The question addressed is which biaxial strain in the (10-10) plane brings the volume per atom of Tl3AsSe3 (R3m) to 31.23 Å³, within 0.05 Å³. Answers are obtained from PBE calculations carried out in the unnamed code. Calculations are available only at the following settings: -2, -1, 0, +1 and +2 %.

A first calculation is made at 0 % and returns 31.45 Å³. The result up to this point is too high. Given that stretching a crystal usually gives it more volume, the setting -2 % is examined next. It gives 30.97 Å³. The last two results, joined by a straight line, point to about -0.9 %. Calculation at the nearest available setting, -1 %, returns 31.20 Å³. The result lies within the tolerance, so the search is concluded.

The complete set of runs, arranged in the order in which they were made, is given in the table below.

| strain (%) | volume per atom (Å³) |
|---|---|
| 0 | 31.45 |
| -2 | 30.97 |
| -1 | 31.20 |